### Screening crystals of three elements for a given maximum zone-centre phonon frequency without LO shift

Among 10 crystals of three elements, we look for one whose maximum zone-centre phonon frequency without LO shift is 474 cm⁻¹, to within 30 cm⁻¹. Each candidate is calculated separately with rVV10, using the unnamed code. For reference, we list the volume per atom of each candidate. These values come from earlier calculations.

<table>
<tr><th>candidate</th><th>structure</th><th>volume per atom (Å³)</th></tr>
<tr><td>SbTeI</td><td>P3m1</td><td>37.258</td></tr>
<tr><td>B2TeC</td><td>R3m</td><td>13.079</td></tr>
<tr><td>Ga3InTe4</td><td>P3m1</td><td>32.867</td></tr>
<tr><td>ZrSn3Te8</td><td>P-3m1</td><td>32.801</td></tr>
<tr><td>WMoO6</td><td>P2_1/m</td><td>12.878</td></tr>
<tr><td>Ga2Ge2Te5</td><td>P-3m1</td><td>28.560</td></tr>
<tr><td>GeSnTe4</td><td>P-3m1</td><td>31.160</td></tr>
<tr><td>CdHgS2</td><td>P-6m2</td><td>28.942</td></tr>
<tr><td>W3MoO8</td><td>P-6m2</td><td>11.715</td></tr>
<tr><td>ZnPb2F6</td><td>I4/mmm</td><td>14.211</td></tr>
</table>

For crystals of three elements, earlier results suggest a simple trend: the volume per atom and the maximum zone-centre phonon frequency without LO shift tend to move in opposite directions, so a larger volume per atom mostly means a lower maximum zone-centre phonon frequency without LO shift. We let this trend guide the search.

1. We begin with ZrSn3Te8, which gives 176 cm⁻¹.
2. Since the value is too low, the next candidate should have a smaller volume per atom. We take CdHgS2, with 28.942 Å³, which gives 268 cm⁻¹.
3. This is too low, so we turn to a crystal with a smaller volume per atom: Ga2Ge2Te5, whose volume per atom is 28.560 Å³. It gives 164 cm⁻¹.
4. For Ga2Ge2Te5, the value went the wrong way, contrary to the rule of thumb. The volume per atom evidently does not decide everything, and the search goes on. We are below the target, and a crystal with a smaller volume per atom comes next: ZnPb2F6, at 14.211 Å³. Its result is 475 cm⁻¹.

Since this falls within the tolerance, this crystal is the answer, found after four runs.